**Selection of a crystal with a target net spin moment per atom from crystals that contain platinum**

The aim is to identify which of 11 crystals that contain platinum has a net spin moment per atom of 1.612 μB within 0.050 μB. Candidates are calculated one after another with RPBE in VASP. These calculations were performed on structures that had already been relaxed at the PBE level.

For each candidate, the density of states near the Fermi level obtained in earlier calculations is shown below.

| candidate | structure | DOS within 0.2 eV of the Fermi level (states/eV per atom) |
|---|---|---|
| CrCd2FePt2 | R3m | 0.722 |
| MnPt3 | Cu3Au type | 0.801 |
| FeNi4Pt2 | R-3m | 1.355 |
| Mn4PdPt | R-3m | 0.802 |
| Ni3Pt | C2/c | 1.571 |
| Co2PdPt | Pmmm | 1.185 |
| Ag2Pt3Ru5 | Cmmm | 1.449 |
| Mn2Fe2Ni5Pt | P4mm | 0.981 |
| Ni4PdPt | R-3m | 1.707 |
| Co4PdPt | R-3m | 1.101 |
| MnFeNi4Pt2 | C2/m | 0.712 |

The choice of candidates is guided by earlier results for crystals that contain platinum, in which a higher density of states near the Fermi level mostly goes with a smaller net spin moment per atom. A first calculation is made for Ni3Pt, yielding 0.593 μB. The last result falls short of the target. A candidate with a lower density of states near the Fermi level is therefore calculated: Co4PdPt (1.101 states/eV per atom), which yields 1.366 μB. From the last two results, a linear estimate points to a density of states near the Fermi level of roughly 0.951 states/eV per atom. Among those left, Mn2Fe2Ni5Pt is closest with 0.981 states/eV per atom. It returns 1.612 μB. This crystal is therefore accepted as the one looked for, and the search is concluded.